In this section, the biaxial strain in the (11-20) plane was sought at which the strain normal to the plane of Al3CoCu (P3m1) reached -1.17 % to within 0.10 %. The runs were made with PBEsol in VASP. Calculations could be performed at -2, -1, +1 and +2 %, and at these settings alone.

Starting at -2 %, the calculation gave 1.17 %. Because a crystal that is stretched in a plane usually gets thinner across it, and the value up to this point was too high, -1 % was taken as the next setting. It yielded 0.59 %. A straight line through the two most recent runs met the target at roughly +2.0 %. Since +2 % was the nearest available setting, it was taken next. It gave -1.20 %. With this value inside the tolerance, the search was complete after three runs.